## Searching among crystals that contain nitrogen for a set value of shear modulus

We look for a crystal among 11 crystals that contain nitrogen whose shear modulus is 147.1 GPa, to within 4.0 GPa. Each candidate is calculated in turn, using MACE-MPA-0+D3(BJ) in MACE. Earlier calculations give the formation energy for every candidate. The following table lists them.

<table>
<tr><th>candidate</th><th>structure</th><th>formation energy (eV/atom)</th></tr>
<tr><td>B6PN5</td><td>P-6m2</td><td>−0.634</td></tr>
<tr><td>YAlGaN3</td><td>Cm</td><td>−1.261</td></tr>
<tr><td>Sc4GaN5</td><td>R-3m</td><td>−1.737</td></tr>
<tr><td>Ge2N2O</td><td>Cmc2_1</td><td>−0.694</td></tr>
<tr><td>YSc4N5</td><td>R-3m</td><td>−2.040</td></tr>
<tr><td>Al4GaInN6</td><td>P3m1</td><td>−1.097</td></tr>
<tr><td>In4As2PN</td><td>I-4</td><td>−0.105</td></tr>
<tr><td>YSc2N3</td><td>Immm</td><td>−1.987</td></tr>
<tr><td>YSc2In3N6</td><td>C2/m</td><td>−0.915</td></tr>
<tr><td>Y2Sc2InN5</td><td>I4mm</td><td>−1.501</td></tr>
<tr><td>ScAlInN3</td><td>P2_1/m</td><td>−1.052</td></tr>
</table>

Earlier results for crystals that contain nitrogen show that those with a higher formation energy mostly have a lower shear modulus. This trend guides the choice of candidates. Candidate one is YAlGaN3. Its calculated shear modulus is 66.3 GPa. The value is below the target. The next candidate needs a lower formation energy. YSc4N5 has −2.040 eV/atom and gives 159.9 GPa. From a linear estimate through the last two points, the target lies at a formation energy of about −1.933 eV/atom. YSc2N3, at −1.987 eV/atom, comes closest and returns 147.8 GPa. This is the crystal that was looked for. No further candidates need to be checked.